# Setting the volume per atom of Ti2SiGe (P2/m) through the strain along [100] under uniaxial stress

Here is the question. At which strain along [100] under uniaxial stress does the volume per atom of Ti2SiGe (P2/m) reach 15.14 Å³, within 0.01 Å³? We answer it with PBE calculations in GPAW. Nothing between the listed points is computed. The available settings are -3.6, -2.4, -1.2 and 0 %.

At -2.4 %, the first run gives 15.24 Å³. The value came out too high. What we know is that stretching a crystal usually gives it more volume. So -3.6 % is the sensible next step. It gives 15.14 Å³. This is close enough to 15.14 Å³. We are done, after two runs.